Using PBEsol in VASP, we search for the strain along [100] under uniaxial stress that brings the mean nearest-neighbour distance of ScGaN2 (P4/mmm) to 2.1741 Å, accepting any result within 0.0010 Å. The available settings are -2.4, -1.6, -0.8 and 0 %, and any answer must come from this list.

At 0 %, the starting point, the result is 2.1820 Å. Our current value was too high. Physics helps here: stretching a crystal usually moves its atoms apart. That fixes the side of the next setting, -0.8 %, and the run there gave 2.1738 Å.

This result is inside the tolerance, so the search is complete. If we interpolate between the runs, the setting for exactly 2.1741 Å comes out near -0.771 %.